**Finding the biaxial strain in the (001) plane that gives NaAlSi (P4/nmm) its target volume per atom**

We want the biaxial strain in the (001) plane at which the volume per atom of NaAlSi (P4/nmm) comes to 19.9 Å³, give or take 0.1 Å³. Calculations with PBEsol in VASP should tell us. The choice is restricted to the settings we can actually run, which are -2, -1, 0, +1 and +2 %.

Starting point: +1 %, which gives 20.8 Å³.

So far the result is too high. We know that stretching a crystal usually gives it more volume, so that points to −1 % as the next setting. It gives 20.2 Å³.

A linear estimate from the last two points puts the target near −2.0 %, so we run the closest setting, −2 %, and get 19.9 Å³.

That is inside the tolerance, so the search stops here after three runs.